Using r2SCAN in the unnamed code, I searched for the biaxial strain in the (001) plane at which TaC (rock salt) has a product of resistivity and mean free path of 7.085 ×10⁻¹⁶ Ω m², to within 0.007 ×10⁻¹⁶ Ω m². The available runs cover -0.5, 0, +0.5 and +1 % and nothing in between.

Starting at 0 %, I obtain 6.980 ×10⁻¹⁶ Ω m².

The result lies below the target. I do not yet know which way to go, so I try -0.5 %, which gives 6.935 ×10⁻¹⁶ Ω m².

A straight line through the last two runs reaches the target at about +1.17 %. The nearest setting available is +1 %, which gives 7.082 ×10⁻¹⁶ Ω m².

That is within the tolerance, so I ended the search here after three runs.